The aim is a density of 6.10 g/cm³ for MoS2 (R3m), with a tolerance of 0.10 g/cm³. The required share of Mo replaced by W is located by a series of PBE+D3(BJ) calculations in GPAW 26.7.0. The settings considered here are restricted to 0, 33.3, 66.7 and 100 %.

Starting at 66.7 %, the calculation gives 7.00 g/cm³. The result exceeds the target. A second run, at 0 %, is needed to establish the direction, and it gives 5.16 g/cm³. A linear estimate from the last two runs places the target near 34 %. The closest setting available is 33.3 %, and it yields 6.08 g/cm³. The result is therefore sufficiently close to the target of 6.10 g/cm³, and no further runs were needed.